**Biaxial strain in the (0001) plane required for a target mean nearest-neighbour distance in NiCl2 (R-3m)**

Which biaxial strain in the (0001) plane brings the mean nearest-neighbour distance of NiCl2 (R-3m) to 2.387 Å, within 0.002 Å? r2SCAN+rVV10 calculations in VASP are made at several settings to find out. The available settings are limited to -2, -1, 0, +1 and +2 %.

The search starts at +2 %, which gives 2.406 Å. So far the value was too high. The next setting, 0 %, lies on the side indicated by the fact that stretching a crystal usually moves its atoms apart. Its result was 2.387 Å. This is within the tolerance. The search ends after two runs.